## Finding a band gap match among crystals of space group F-43m

This search looks for a crystal among 10 crystals of space group F-43m whose band gap comes to 4.42 eV, to within 0.10 eV. Each is calculated in turn with PBEsol in VASP. The crystal structures used here had been relaxed with PBE.

Mean atomic mass is already known for all candidates:

\begin{tabular}{lr}
\hline
candidate & mean atomic mass (u) \\
\hline
Cr4AlCuS8 & 39.6 \\
NbTeS & 84.2 \\
AlInAs2 & 72.9 \\
NiPdRh4S8 & 59.5 \\
MnAlPtSn & 98.9 \\
KSrHfBiO6 & 61.0 \\
ScTaMo4 & 101.6 \\
Na4WMoO8 & 35.7 \\
KSrTiBiO6 & 48.0 \\
CsKTeCl6 & 56.9 \\
\hline
\end{tabular}

Guide for the selection: in earlier results for crystals of space group F-43m, mean atomic masses and band gaps mostly move in opposite directions. First candidate: Cr4AlCuS8. Band gap: 0.00 eV. The result is below target, so Na4WMoO8, with a lower mean atomic mass of 35.7 u, is next. It gives 4.45 eV. Target met. This crystal ends the search after two runs.